Task: among 13 films with (100) faces, find one with a minimum direct gap of 3.4 eV, within 0.1 eV. Each candidate is calculated separately with r2SCAN+D3(BJ)-ATM in the unnamed code.

Known from earlier calculations, the mean nearest-neighbour distance of each candidate is given in the following table.

| candidate | crystal structure | film | mean nearest-neighbour distance (Å) |
|---|---|---|---|
| GaCuS2(100) | Pmn2_1 | 3.8 Å | 2.19 |
| Ba2ZrO4(100) | I4/mmm | 6.3 Å | 2.23 |
| Mg2ZnCd2S5(100) | Imm2 | 8.0 Å | 2.39 |
| GaInSb2(100) | Pmn2_1 | 8.9 Å | 2.69 |
| Li2MgZrO4(100) | I-4m2 | 8.4 Å | 2.04 |
| Ga2InAs3(100) | Imm2 | 6.1 Å | 2.47 |
| Sr2ZnCu2S2O2(100) | I4/mmm | 7.9 Å | 2.23 |
| BiVO4(100) | I4_1/amd | 7.3 Å | 1.79 |
| AlGa2As3(100) | Imm2 | 4.0 Å | 2.38 |
| Sr3Ca3Ti6Se4O14(100) | – | 8 Å, Se at the surface | 2.09 |
| AgSbS(100) | Pnma | 6.2 Å | 2.44 |
| SrCu2S2(100) | I4/mmm | 11.2 Å | 2.40 |
| SrAlGaSe4(100) | P4/nbm | 7.7 Å | 2.51 |

Among films with (100) faces, earlier results show that a larger mean nearest-neighbour distance mostly goes with a smaller minimum direct gap. We use this to choose the next candidate.

We start with AlGa2As3(100). Its minimum direct gap comes out as 2.2 eV.

The result is too low, so the search moves to a smaller mean nearest-neighbour distance. For Sr3Ca3Ti6Se4O14(100), with 2.09 Å, the value is 1.2 eV.

The result for Sr3Ca3Ti6Se4O14(100) moved away from the target, against the rule of thumb, so mean nearest-neighbour distance is not all that counts. The search goes on. With the value below the target, BiVO4(100) is chosen for its smaller mean nearest-neighbour distance of 1.79 Å. It yields 3.4 eV.

This crystal matches the target of 3.4 eV within the tolerance, so it is the one we were looking for.